**Nb5MoC3N3 (P3m1): finding the right biaxial strain in the (0001) plane for a target volume per atom**

So for Nb5MoC3N3 (P3m1), we're looking for the biaxial strain in the (0001) plane where the volume per atom comes out at 10.93 Å³, within 0.02 Å³. The runs are SevenNet-l3i5, done in SevenNet. The choices are -1.5, -0.75, 0, +0.75 and +1.5 %. Those are the only settings we can run.

The first run is at 0 %, and it gives 11.01 Å³.

Right now we are too high. Here is the physics: stretching a crystal usually gives it more volume. That points to −0.75 %. The result is 10.93 Å³. That is inside the tolerance. We end the search after two runs.